Exercise: finding a target density of states near the Fermi level among crystals of space group Pmm2 that contain germanium

We search 10 crystals of space group Pmm2 that contain germanium for a density of states near the Fermi level of 0.30 states/eV per atom, with a tolerance of 0.01 states/eV per atom, calculating one candidate at a time with PBE in SIESTA. The geometries come from an earlier relaxation with PBEsol. The mean atomic mass needs no calculation, as it is known for all candidates. It is shown in the table below.

```
candidate	mean atomic mass (u)
NiPdSiGe	66.46
VGe2Sn	78.73
TiTaGe2	93.52
Ge2SnAs	84.72
AlGe2Sn	72.74
ZrNbGe2O6	42.54
Si3Ge3PbC	65.17
NbGe2Sn	89.22
Ni2SiGe	54.53
ZrNb3Si2Ge2	71.42
```

Previous work on crystals of space group Pmm2 that contain germanium shows that a higher mean atomic mass mostly comes with a higher density of states near the Fermi level, which gives us a sensible order in which to try the candidates.

1. Our first candidate, Si3Ge3PbC, gives 0.20 states/eV per atom.
2. To bring the value up, we pick a crystal with a higher mean atomic mass: VGe2Sn, at 78.73 u. This gives 0.59 states/eV per atom.
3. From a straight line through the two most recent results, we need a mean atomic mass of about 68.65 u. NiPdSiGe, with 66.46 u, is the closest of the remaining candidates and gives 0.30 states/eV per atom.

This crystal meets the requirement, so no further candidates need to be checked.